Here the search runs over crystals, not settings: 13 crystals of space group P-6m2, each calculated in turn with PBE+D3(BJ) in VASP 6.6.1, until one has a density of 3.446 g/cm³ within 0.200 g/cm³.

For guidance we use the mean atomic mass, which is known for all candidates:

```
candidate,mean atomic mass (u)
InBAsN,53.6
MoBiBr,128.3
TaWAs2Cl2,97.6
AlIn7P8,67.4
AlGa3B2N6,28.5
NbNiS4,46.6
ZrTaS4,66.7
VAlS4,34.4
NbVO4,34.6
VInSe2S2,64.6
AlB5P6,22.2
ZrW2MoSe8,98.9
TaSbP2Cl2,72.6
```

For crystals of space group P-6m2, earlier results suggest that the density is mostly higher when the mean atomic mass is higher. We let this guide the search. Candidate one is TaWAs2Cl2, and its density is 8.822 g/cm³. Too high. We pick a crystal with a lower mean atomic mass, AlB5P6 (22.2 u), and get 2.175 g/cm³. A linear estimate from the last two results points to a mean atomic mass near 36.6 u. The closest remaining candidate is NbVO4, at 34.6 u, which gives 5.066 g/cm³. The last two results give a linear estimate of about 27.7 u for the mean atomic mass. Of the remaining crystals, AlGa3B2N6, at 28.5 u, is nearest, and it gives 3.489 g/cm³. AlGa3B2N6 gives 3.489 g/cm³, close enough to 3.446 g/cm³, so the search ends here after four runs.